The question here: at what thickness of a film with (001) faces does the minimum direct gap of TiO2 (I4_1/amd) reach 2.153 eV, within 0.006 eV? We answer it with r2SCAN calculations in the unnamed code. Keep in mind that the runs are limited to 7.2, 9.6, 11.9 and 14.3 Å.

Our first calculation is at 14.3 Å, and it gives 2.139 eV. We started at the edge of the range and landed too low. From here the search can only go one way, so we try 11.9 Å. This gives 2.156 eV. With 2.156 eV at 11.9 Å, we have reached the target of 2.153 eV after two runs.